## Pressure needed for a chosen maximum atomic spin moment in YFeNi4Se8 (F-43m)

At which pressure does the maximum atomic spin moment of YFeNi4Se8 (F-43m) reach 2.78 μB, within 0.02 μB? Calculations with PBEsol in VASP are used to find out. Structure relaxation was done separately, with PBE, ahead of the calculations reported here. The available settings are limited to 0, 1.5, 3, 4.5 and 6 GPa.

At 1.5 GPa, the first result is 2.81 μB.
This is too high, and the right direction is not yet known. At 4.5 GPa, the second run gives 2.66 μB.
The target lies between the results at 1.5 GPa and 4.5 GPa, so the next run is at 3 GPa, between the two. It gives 2.73 μB.
The search ends without a match. The target of 2.78 μB falls between the results for the neighbouring settings 1.5 GPa and 3 GPa, and both miss the tolerance. 1.5 GPa comes closest with 2.81 μB. Interpolating linearly puts the target at roughly 2.1 GPa.